Goal: find, among 12 crystals of three elements, a crystal whose shear modulus is 47.52 GPa within 1.00 GPa. Calculations use EAM in LAMMPS 22 Jul 2025, one candidate at a time.

The table below collects the volume per atom of each candidate, known from previous calculations.

```
candidate,structure,volume per atom (Å³)
Fe6PdPt,P4/mmm,12.30
NiPt3W,Cm,14.62
Co2Ni2Pd,R-3m,11.96
Co10NiAg,P3m1,11.68
Fe6CoPt,Amm2,11.50
TiCu4Ag,F-43m,13.86
Fe3Ni7Pt2,Pmmm,11.39
Fe3Co3Pt2,Pmmm,11.87
AgAu2Pt3,C2,15.62
Co2NiAg,I4/mmm,12.87
Co2NiCu,I4/mmm,11.23
Fe2Co3Pd3,P-4m2,12.82
```

Among crystals of three elements, a larger volume per atom has mostly gone with a lower shear modulus in earlier results, so the choice is made with that in mind.

1. For AgAu2Pt3, the first candidate, the calculated shear modulus is 43.89 GPa.
2. The result lies below the target, so the search moves to a smaller volume per atom. NiPt3W, at 14.62 Å³, gives 45.52 GPa.
3. The linear estimate from the last two results is a volume per atom of about 13.39 Å³. Of the crystals left, TiCu4Ag, at 13.86 Å³, is nearest, and it gives 46.93 GPa.

Close enough to 47.52 GPa. This crystal is the one, found after three runs.